Objective: find the strain along [0001] under uniaxial stress at which the mean nearest-neighbour distance of MgZnSe2 (P3m1) reaches 2.4852 Å, within 0.0005 Å. Method: PBEsol calculations in VASP. The accessible settings are limited to 0, +0.75, +1.5 and +2.25 %.

At 0 %, the first result is 2.4747 Å. Value so far: too low. Known behaviour: stretching a crystal usually moves its atoms apart. Next setting: +0.75 %, result 2.4779 Å.

Drawing a straight line through the last two points puts the target near +2.46 %. The run at +2.25 %, the closest available setting, gives 2.4851 Å. The result meets the target of 2.4852 Å within tolerance. The search ends after three runs.